We look for an elastic constant C44 of 66 GPa, within 4 GPa, among 10 crystals of space group I4/mmm. Each candidate is calculated separately. The method is PET-OMat-S, the program UPET 0.3.1. The mean nearest-neighbour distance of every candidate is known from earlier calculations. Here they are.

| candidate | mean nearest-neighbour distance (Å) |
|---|---|
| Hg5Te4S | 2.89 |
| Co3Ni2Si10 | 2.31 |
| Pd3Pt5 | 2.79 |
| CoCu3 | 2.53 |
| TaBe12 | 2.16 |
| Rb5Cd2As3 | 3.33 |
| VCo2Si2 | 2.32 |
| Ni2RuSi6 | 2.37 |
| Ag5Pd3 | 2.86 |
| Al4Co2CuRu | 2.48 |

Among crystals of space group I4/mmm, a larger mean nearest-neighbour distance mostly goes with a lower elastic constant C44. Earlier results show this. It guides our choice.

Our first choice is Al4Co2CuRu. The calculated elastic constant C44 is 122 GPa. This is too high. So we pick a crystal with a larger mean nearest-neighbour distance: Hg5Te4S, with 2.89 Å. It gives 12 GPa. The straight line through the last two results reaches the target at a mean nearest-neighbour distance of about 2.69 Å, and Pd3Pt5 (2.79 Å) is closest among those left. It gives 66 GPa. The result is close enough to 66 GPa, and the search stops here.